Here the goal is a mean nearest-neighbour distance of 2.5686 Å for MgSe (zinc blende), within 0.0005 Å, and the setting to vary is shear strain between [001] and [110]. All runs use r2SCAN in the unnamed code. The available runs are at 0, +1.12, +2.25 and +3.38 %, and computing at any other setting was not possible.

At 0 %, the first calculation comes out at 2.5751 Å. With the first run at the end of the range already too high, the search could only move one way. Running +2.25 % gave 2.5686 Å. That matches 2.5686 Å within tolerance, so the search is done.